Which of 10 crystals that contain silver has a maximum zone-centre phonon frequency without LO shift of 243 cm⁻¹, within 5 cm⁻¹? I calculated the maximum zone-centre phonon frequency without LO shift with PET-OMAD-S in UPET, one candidate at a time. The known mean atomic mass of the candidates is as follows.

```
candidate          mean atomic mass (u)
LiAgCl2 (P4/mmm)                   46.4
InAg3Au (R3m)                     127.1
AlCuAg (I4mm)                      66.1
AgIrRu2 (Pmmm)                    125.6
K2AgP (Cmcm)                       54.3
Ag3AuPb3Sb (Pmm2)                 158.0
AlAgSi (P4/nmm)                    54.3
Ag2SbPS4 (C2/m)                    62.1
La2ZnAlAg4 (R-3m)                 100.2
Al2CuAg (P-6m2)                    56.3
```

For crystals that contain silver, earlier results indicate that a higher mean atomic mass mostly goes with a smaller value of maximum zone-centre phonon frequency without LO shift, and I chose the candidates with this in mind.

1. For the first candidate, AlCuAg, the maximum zone-centre phonon frequency without LO shift is 256 cm⁻¹.
2. Since the result is too high, the next candidate has a higher mean atomic mass. I chose La2ZnAlAg4 (100.2 u), which gives 241 cm⁻¹.

I therefore take this crystal as the answer to the search, after two runs in total.